I wanted to find the pressure at which Ti2MoN3 (Immm) has a lattice parameter a of 2.956 Å (tolerance 0.002 Å), so I ran MACE with MACE-MPA-0 at several settings. The settings available to me are 0, 4, 8 and 12 GPa, and nothing in between.

At 0 GPa, the first result was 2.991 Å. The value so far was too high. Since pressure usually shortens the lattice parameters, I knew which side to go to, and the next run at 4 GPa gave 2.977 Å. That moved toward the target, though not enough. I continued to 8 GPa and got 2.966 Å. Following a straight line through the last two results, I expected the target near 11.6 GPa. So I tried 12 GPa, the nearest setting, and got 2.955 Å. This meets the target of 2.956 Å within the tolerance, and I ended the search after four runs.